# Search over strain along [11-20] under uniaxial stress for the target mean nearest-neighbour distance of SiGe2Sn (P3m1)

At which strain along [11-20] under uniaxial stress does the mean nearest-neighbour distance of SiGe2Sn (P3m1) reach 2.4687 Å, within 0.0010 Å? We answer this with PET-MAD-S 1.6+D3(BJ) calculations in UPET. The available runs cover -2.4, -1.2, 0, +1.2 and +2.4 % and no other settings.

At 0 %, the first calculation yields 2.4709 Å.

The value so far is too high. Since stretching a crystal usually moves its atoms apart, the search moves to -2.4 %, which gives 2.4611 Å.

With the target bracketed by -2.4 % and 0 %, the next setting is -1.2 %, which gives 2.4660 Å.

The search ends without a match. -1.2 % and 0 % are adjacent settings whose results enclose the target of 2.4687 Å, but neither lies within the tolerance. The best result comes from 0 %, which gives 2.4709 Å. Interpolating linearly, the target corresponds to about -0.5 %.

The table below gives each run in turn, in the order in which it was made.

| strain (%) | mean nearest-neighbour distance (Å) |
|---|---|
| 0 | 2.4709 |
| -2.4 | 2.4611 |
| -1.2 | 2.4660 |